The aim is to find, among 12 crystals that contain silicon, a crystal whose Fermi velocity is 7.129 ×10⁵ m/s, to within 0.200 ×10⁵ m/s. Candidates are calculated one after the other using optB88-vdW in SIESTA. The structures used here come from an earlier relaxation with PBEsol.

Each candidate's mean atomic mass is already available, as listed here.

| candidate | structure | mean atomic mass (u) |
|---|---|---|
| NiPtSi | I-4m2 | 93.95 |
| CdCoIrSi | P4mm | 97.91 |
| TiPtSi | half-Heusler | 90.34 |
| TiSi | rock salt | 37.98 |
| PtIrSi | half-Heusler | 138.46 |
| Ti2SiGe | P-6m2 | 49.11 |
| CrCo2Si | Heusler | 49.49 |
| PdPtSi | I-4m2 | 109.86 |
| CoPtSi2 | P4/mmm | 77.55 |
| TaSiC2 | R3m | 58.26 |
| CoNiSi2 | P4/mmm | 43.45 |
| NbNiSi | half-Heusler | 59.89 |

In earlier results for crystals that contain silicon, the ones with a higher mean atomic mass mostly had a higher Fermi velocity as well. This serves as a guide for the search. First up is CrCo2Si, with a result of 1.965 ×10⁵ m/s. Too low. Moving to a higher mean atomic mass, the next choice is PdPtSi (109.86 u), which yields 7.096 ×10⁵ m/s. This crystal is within the tolerance, and the search is complete.